# A screen of crystals that contain sodium for a chosen formation energy

The question was which of 12 crystals that contain sodium had a formation energy of −1.018 eV/atom, within 0.080 eV/atom. We calculated the formation energy one candidate at a time, with PBE in Quantum ESPRESSO. The volume per atom of every candidate was already known from earlier calculations. Here they are.

```json
[
  {"candidate": "NaLiO (P6_3/mmc)", "volume per atom (Å³)": 10.94},
  {"candidate": "NaInO (P4/mmm)", "volume per atom (Å³)": 17.50},
  {"candidate": "NaPb2IO6 (Fm-3m)", "volume per atom (Å³)": 14.23},
  {"candidate": "KNaPbN2 (P-4m2)", "volume per atom (Å³)": 21.72},
  {"candidate": "NaCuCl2 (P4/mmm)", "volume per atom (Å³)": 19.52},
  {"candidate": "NaBiS2 (P4/mmm)", "volume per atom (Å³)": 23.43},
  {"candidate": "Na5LiF6 (P-3m1)", "volume per atom (Å³)": 12.32},
  {"candidate": "NaLiS2 (P3m1)", "volume per atom (Å³)": 19.82},
  {"candidate": "Na2H2SO (Pm)", "volume per atom (Å³)": 15.24},
  {"candidate": "Na2MoO4 (spinel)", "volume per atom (Å³)": 14.01},
  {"candidate": "NaLi3Cl4 (Pm-3m)", "volume per atom (Å³)": 18.88},
  {"candidate": "Na2TaNbO6 (P4/mmm)", "volume per atom (Å³)": 12.59}
]
```

For crystals that contain sodium, earlier data linked volume per atom and formation energy. A larger volume per atom mostly came with a higher formation energy. That guided which candidate we tried.

We started with Na5LiF6. It gave −2.724 eV/atom. That was too low. So a crystal with a larger volume per atom came next: NaCuCl2, with 19.52 Å³. It gave −0.989 eV/atom. This was the crystal we were looking for. The search stopped.